## Finding the biaxial strain in the (100) plane at which La2ScAlO6 (I4/m) reaches a target density

The task is set for La2ScAlO6 (I4/m). At which biaxial strain in the (100) plane does its density come to 6.11 g/cm³, within 0.01 g/cm³? Calculations with PET-MAD-S 1.6 in UPET 0.3.1 are used to answer this. No settings other than 0, +0.5, +1 and +1.5 % can be used for the runs.

At 0 %, a first value of 6.19 g/cm³ is obtained. The present value is too high. The side to search is set by a known relation: stretching a crystal usually lowers its density. Accordingly +1 % is used. It yields 6.11 g/cm³. The result is close enough to 6.11 g/cm³, and the search is complete.